A search of crystals of four elements for a given minimum direct gap

Which of 10 crystals of four elements has a minimum direct gap of 2.101 eV, within 0.070 eV? The minimum direct gap is calculated with PBE in Quantum ESPRESSO, one candidate at a time. For each candidate, the mean nearest-neighbour distance is known from earlier calculations. The table shows these values.

```
candidate           mean nearest-neighbour distance (Å)
GaInBi2O6 (P-6m2)                                  2.12
YGaPbO4 (I4mm)                                     2.07
TiCd2GeO6 (R3)                                     1.98
LaAl2BiO6 (I-42m)                                  2.04
MgCd5Se3S3 (P3m1)                                  2.58
SiSbAsO7 (P6_3)                                    1.77
CsSnBrCl2 (P4/mmm)                                 3.07
NaZnHCl2 (Pmmm)                                    2.34
SnPb2TeS2 (I4mm)                                   2.86
LiZr2SbO6 (P4/mmm)                                 2.22
```

For crystals of four elements, mean nearest-neighbour distance and minimum direct gap mostly move in opposite directions in earlier results. A larger mean nearest-neighbour distance thus points to a smaller minimum direct gap. This rule is limited to crystals of four elements.

We start with MgCd5Se3S3, which gives 0.786 eV.

Since the result is too low, the next choice is LaAl2BiO6, with a smaller mean nearest-neighbour distance of 2.04 Å. The calculation gives 2.591 eV.

A linear estimate from the last two results points to a mean nearest-neighbour distance of about 2.19 Å. The closest candidate left is LiZr2SbO6, with 2.22 Å. Its result is 2.055 eV.

Its result lies within the tolerance of the target value, 2.101 eV. This crystal is the one sought.